Among 16 crystals that contain fluorine, find one with an electronic permittivity of 2.368 (tolerance 0.100). Calculations: r2SCAN in the unnamed code, one candidate per run. Previous calculations provide the minimum direct gap for each candidate, listed below.

```
candidate           structure  minimum direct gap (eV)
RbBF4                    Cmcm                      8.5
Cd3Br4F2               I4/mmm                      2.6
CaSiF6                  Fm-3m                      8.3
Ba2CuO2F                 R-3m                      2.5
CaClF                P6_3/mmc                      6.2
MgF2                 fluorite                      8.0
Cd3Br2Cl2F2              Fmmm                      2.9
ThK2F6                  P-62m                      7.3
BaSrCu2S2F2              P4mm                      2.0
CsMgF3       cubic perovskite                      8.0
MgF2                 P4_2/mnm                      8.1
Ba2CdSe2F2              P-4m2                      2.4
KSrCO3F                 P-6m2                      4.7
PbF2                     Pnma                      5.0
ZnF2                 P4_2/mnm                      4.3
Cs2PtCl3F3               Fmm2                      2.4
```

Going by past results for crystals that contain fluorine, those with a larger minimum direct gap mostly show a lower electronic permittivity, and the candidate is chosen accordingly.

First up: KSrCO3F, giving 2.249.

Too low. A smaller minimum direct gap should help, so the next candidate is ZnF2, with a minimum direct gap of 4.3 eV. It gives 2.417.

It matches 2.368, which ends the search after two runs.